Among 9 crystals of four elements, one with a minimum direct gap of 4.0 eV within 0.1 eV is sought. Each candidate is calculated separately using r2SCAN in VASP 6.6.1. The geometries were taken from earlier relaxations with PBE.

For all candidates the mean atomic mass is known in advance. The values are:

| candidate | mean atomic mass (u) |
|---|---|
| GeSn2Te2Se (Cm) | 107.4 |
| Y2Sc3AlN6 (P3m1) | 35.3 |
| Li3TaTe4O12 (P1) | 45.2 |
| AlGaBi2O6 (R-3) | 61.1 |
| Li2TaSbO6 (R3) | 41.3 |
| AlIn2Sb2As (Imm2) | 95.8 |
| Ca2ZrSnO6 (P4/mmm) | 38.6 |
| Mg4SiGeO8 (C2/m) | 23.3 |
| InGaZnO4 (R3m) | 44.8 |

For crystals of four elements, earlier results indicate that the minimum direct gap is mostly smaller when the mean atomic mass is higher. This rule guided the next choice.

Starting with Y2Sc3AlN6, the calculated minimum direct gap is 2.0 eV.

Because the result is too low, Mg4SiGeO8 is calculated next, as its mean atomic mass of 23.3 u is lower. It gives 4.0 eV.

With this result the search is complete: this crystal is the one required.